We look for the strain along [010] under uniaxial stress that gives PtRu3 (Pmm2) a volume per atom of 14.16 Å³, within 0.01 Å³. Each run is a PET-OMat-S calculation in UPET 0.3.1. You can run the calculation at -0.8, 0, +0.8 and +1.6 %, but at no other setting.

The first run is at 0 %. It gives 14.20 Å³.

So far the result is too high. We use a known fact here: stretching a crystal usually gives it more volume. This points to −0.8 %, which gives 14.16 Å³. The result is within the tolerance. The search is done.